What we want is the biaxial strain in the (001) plane at which Cd3Te2Se (I-4m2) has a volume per atom of 31.28 Å³, give or take 0.04 Å³. To find it, we run bond-order calculations in LAMMPS. The runs available to us cover -1.6, -0.8, 0, +0.8 and +1.6 %, and nothing in between.

At 0 %, the first calculation comes out at 31.73 Å³. So far the result is too high. We know that stretching a crystal usually gives it more volume. That points us to -0.8 %, which comes out at 31.51 Å³. A linear estimate from the last two runs points to about -1.64 %. Taking the nearest available setting, -1.6 %, we get 31.29 Å³. Close enough to 31.28 Å³, and the search ends after three runs.